Among 10 crystals that contain strontium, one with an effective electron mass of 0.376 mₑ, within 0.020 mₑ, is wanted. Calculations with GLLB-SC in GPAW treat one candidate at a time. A separate relaxation with PBEsol supplied the crystal structures. The table below lists the minimum direct gap of each candidate, as known from earlier calculations.

```
candidate	structure	minimum direct gap (eV)
SrAlGeH	P3m1	2.08
SrMgF4	R-3m	11.81
Sr2HfSnO6	P4/mmm	5.48
Sr2BIN2	R-3m	5.56
SrH2	Pnma	6.89
SrSb2O6	P-31m	5.91
SrTe	rock salt	4.05
SrCO3	Pnma	7.87
SrZnCdAs2	P3m1	0.53
SrAlSiH	P3m1	2.06
```

In earlier results for crystals that contain strontium, the minimum direct gap and the effective electron mass mostly rise together, so a larger minimum direct gap points to a larger effective electron mass. This rule informs the choice. The search starts with SrAlGeH. The result is 0.252 mₑ. The next candidate, SrTe, has a larger minimum direct gap of 4.05 eV, since the last result was too low. It gives 0.363 mₑ. This meets the target of 0.376 mₑ within the tolerance. The crystal sought has been found after two runs.